# Which value of the biaxial strain in the (0001) plane gives Se (P3_221) the required minimum direct gap

The task: find the biaxial strain in the (0001) plane at which Se (P3_221) has a minimum direct gap of 0.64 eV, give or take 0.02 eV. Each trial is an LDA calculation run in PySCF. A relaxation with PBE+D3(BJ) provided the crystal structures for these calculations. Keep in mind that results can be obtained for -2, -1, 0, +1 and +2 % only, so those are the settings we can check.

As a starting point we take 0 %, which gives 0.43 eV. The result falls short, and we do not yet know which way to move. Trying −2 % gives 0.22 eV. A straight line through the last two runs reaches the target at about +2.0 %. The nearest available setting is +2 %, and it gives 0.63 eV. We are within the tolerance now, and the search stops.